For Si4SnC5 (P3m1), I look for the strain along [0001] under uniaxial stress at which the band gap comes to 2.120 eV, within 0.020 eV, using GLLB-SC in GPAW. The geometries are those relaxed with PBEsol, a separate step with another method. The available runs cover -2, -1, 0, +1 and +2 %, with nothing in between.

My first run is at 0 %. It gives 1.930 eV. That falls short of the target, but one run alone does not show which way to go. At +2 % I get 1.715 eV.

Going by a straight line through the last two points, the target lies at about −1.8 %. So I take −2 %, the nearest setting, which gives 2.125 eV. This lies within the tolerance, so I stop the search.